We seek, among 13 crystals of space group P312, a crystal with a formation energy of -3.450 eV/atom. A deviation of 0.100 eV/atom is accepted. Each candidate is calculated separately with PBEsol, using VASP 6.6.1. Earlier calculations give the mean nearest-neighbour distance for every candidate. The following table lists them.

| candidate | mean nearest-neighbour distance (Å) |
|---|---|
| TaMnAl10 | 2.695 |
| LiMgAlF6 | 1.858 |
| Hf6CO | 2.225 |
| HfGeO4 | 1.781 |
| SrLiAlF6 | 1.908 |
| Ta4CN | 2.155 |
| Zr4Al2CN | 2.441 |
| CdMoSiO6 | 1.863 |
| ScGaCu2O4 | 1.886 |
| CaTiMoO6 | 1.968 |
| Ta6C2N | 2.157 |
| Hf3O | 2.255 |
| PbSbAsO6 | 1.957 |

Among crystals of space group P312, a larger mean nearest-neighbour distance mostly goes with a higher formation energy. We use this to guide the search.

A first calculation, for Hf3O, gives a formation energy of -1.454 eV/atom.

The value is too high. A smaller mean nearest-neighbour distance is called for, so LiMgAlF6 comes next (1.858 Å). The result is -3.453 eV/atom.

This is the crystal we were looking for.